**Pressure and the longitudinal speed of sound of SiC (zinc blende)**

Calculations with PBEsol in Quantum ESPRESSO 7.5 were used to find at which pressure the longitudinal speed of sound of SiC (zinc blende) came to 12.427 km/s, within 0.020 km/s. Runs were possible only at 0, 5, 10 and 15 GPa.

The first calculation was done at 15 GPa and gave 12.580 km/s. Starting from an extreme setting gave a value that was too high. With every remaining setting on one side, 5 GPa was tried next, and the result was 12.276 km/s.

A linear estimate from the last two runs put the target at about 10.0 GPa, so the next run was at 10 GPa, the closest setting available. It gave 12.435 km/s. That value was close enough to 12.427 km/s, and the search stopped there, having taken three runs.